# Finding the strain along [010] under uniaxial stress that gives Ba2Bi2O5 (P2_1/c) a wanted mean nearest-neighbour distance

Calculations with r2SCAN in VASP are used to determine the strain along [010] under uniaxial stress at which the mean nearest-neighbour distance of Ba2Bi2O5 (P2_1/c) comes to 2.209 Å, within a tolerance of 0.001 Å. The calculations, however, can only be carried out at -0.75, 0, +0.75 and +1.5 %, and at no other settings.

The search opens with a run at 0 %, and the result is 2.212 Å. The result up to this point is too high. It is known that stretching a crystal usually moves its atoms apart, so the setting has to be shifted accordingly, and with -0.75 % the calculation gives 2.209 Å. The result is close enough to the target value of 2.209 Å to fall within the tolerance, and the search is complete after two runs.